Tuning the band gap of MgZn3O4 (Pm) by share of Zn replaced by Cd

To find the share of Zn replaced by Cd at which MgZn3O4 (Pm) had a band gap of 0.249 eV, within 0.060 eV, a series of WC calculations was run in SIESTA. The calculations were restricted to the settings 0, 33.3, 66.7 and 100 %, and no other values were accessible.

A first run was made at 66.7 % and gave 0.549 eV.

Too high a value had been obtained, and with only one run the direction was unclear. At 100 %, the second run gave 0.280 eV. That value was close enough to 0.249 eV, and no further runs were made. In total the search took two runs.